Finding the pressure that sets the mean nearest-neighbour distance of Ni3Pd (Fm-3m)

At what pressure does the mean nearest-neighbour distance of Ni3Pd (Fm-3m) reach 2.4710 Å, to within 0.0020 Å? We answer this with calculations using MEAM in LAMMPS. Runs are available at 0, 2.5, 5 and 7.5 GPa only, so the answer must be sought among these settings.

A first calculation at 2.5 GPa yields 2.4911 Å. It is known that pressure usually brings the atoms closer together. With the present result too high, that points us towards 7.5 GPa, and the calculation there gives 2.4708 Å. We are within the tolerance, so the search is complete.